## Matching a set value of elastic constant C44 in a screen of crystals of the Cu3Au type

Among 10 crystals of the Cu3Au type, one with an elastic constant C44 of 36 GPa, within 3 GPa, was sought. The elastic constant C44 was calculated for one candidate at a time with UPET at the PET-OMat-S level.

The candidates are listed below together with their volume per atom, taken from earlier calculations.

```
candidate  volume per atom (Å³)
AgPt3                     15.98
Cd3Ni                     18.20
Co3Mo                     11.48
AuPt3                     16.13
CuPt3                     14.73
Al3Co                     13.58
NiAu3                     16.16
Fe3Si                     11.41
Pd3Pt                     15.32
Al3Rh                     14.51
```

The selection is guided by earlier results for crystals of the Cu3Au type, in which a larger volume per atom mostly went with a lower elastic constant C44. Fe3Si was calculated first, yielding an elastic constant C44 of 112 GPa. A result above the target was obtained, so AgPt3 was selected, having a larger volume per atom of 15.98 Å³. The calculation gave 82 GPa. The value exceeds the target. Accordingly, NiAu3, whose volume per atom is larger at 16.16 Å³, was calculated next and yielded 38 GPa. The target of 36 GPa is thus met within the tolerance, and the search is concluded after three runs.